**Setting the ionisation energy of Bi2TeSe2 (single layer) by adjusting the biaxial strain in its plane**

The aim is to find the biaxial strain in its plane at which the ionisation energy of Bi2TeSe2 (single layer) equals 5.88 eV to within 0.01 eV. I use PBE+D3(BJ) calculations carried out with CP2K 2026.2. Calculations were feasible at -1.5, -0.75, 0, +0.75 and +1.5 % and at no other setting.

My first run, at +1.5 %, gives 5.96 eV.

I began at an extreme of the setting range and obtained a value above the target. That left settings on one side only, and I continued with +0.75 %, which yielded 5.93 eV.

Following a straight line through the last two runs, the target should lie near -0.50 %. The nearest available setting, -0.75 %, gives 5.85 eV.

A linear estimate from the last two points gives about -0.19 %. I therefore run at 0 %, the nearest available setting, and get 5.88 eV.

This matches the target of 5.88 eV within the tolerance, so I stopped the search after four runs.

Below, the runs appear in the order of their execution.

| strain (%) | ionisation energy (eV) |
|---|---|
| 1.5 | 5.96 |
| 0.75 | 5.93 |
| -0.75 | 5.85 |
| 0 | 5.88 |